Calculations with PBE in GPAW are used to search 9 crystals that contain niobium. The target is a degree of spin polarisation near the Fermi level of 19.20 %, with a tolerance of 3.00 %. One candidate is calculated at a time. Before these calculations, all structures were relaxed with PBEsol. Below, the candidates appear with their known mean atomic mass.

```
candidate,mean atomic mass (u)
NbRuO4 (Cmmm),43.00
TiNbO4 (P-4m2),34.13
Nb2MnB2 (P4/mbm),52.47
NbVSe4 (Cmmm),76.62
TiNbAl3Co (Amm2),46.78
Li2NbOsO6 (R-3),39.30
Sr2NbRuO6 (C2/m),46.52
NbCrPb (P-62m),117.37
TiNbCo2 (P4/mmm),64.66
```

The choice is guided by a trend. For crystals that contain niobium, those with a higher mean atomic mass mostly show a lower degree of spin polarisation near the Fermi level. A first calculation, for TiNbCo2, gives a degree of spin polarisation near the Fermi level of 45.31 %. This is too high. The next candidate should have a higher mean atomic mass. We take NbVSe4, with a mean atomic mass of 76.62 u. It gives 17.79 %. This crystal meets the requirement, and the search ends.